This search runs through 13 crystals of three elements to find a volume per atom of 15.899 Å³, allowing 0.600 Å³. Calculations with HISS in the unnamed plane-wave code are done for one crystal at a time. The table gives the known mean atomic mass for every candidate.

\begin{tabular}{lrr}
\hline
candidate & structure & mean atomic mass (u) \\
\hline
LaSbO3 & R3m & 61.7 \\
InAuSe2 & R-3m & 117.4 \\
Sc3Sb2S & P-3m1 & 68.4 \\
Cd8Cu3Pt & Pm-3m & 107.1 \\
NiCuO2 & I4\_122 & 38.6 \\
Ti2NiS4 & C2/m & 40.4 \\
TlCuTe2 & I-42d & 130.8 \\
TaAlNi2 & Heusler & 81.3 \\
MgZnO2 & P3m1 & 30.4 \\
Hf2TaN & Cmmm & 138.0 \\
TiZnO3 & R3c & 32.2 \\
GaIn3N4 & P-43m & 58.8 \\
MgHg4S5 & I-4m2 & 98.7 \\
\hline
\end{tabular}

Previous results for crystals of three elements relate the two properties. Those with a higher mean atomic mass mostly have a larger volume per atom, and this directs the choice.

The calculation for MgHg4S5, the first candidate, yields 24.792 Å³. To bring the value down, a candidate with a lower mean atomic mass is taken: Ti2NiS4, at 40.4 u. The result is 15.885 Å³. This crystal is the one sought, and the search ends.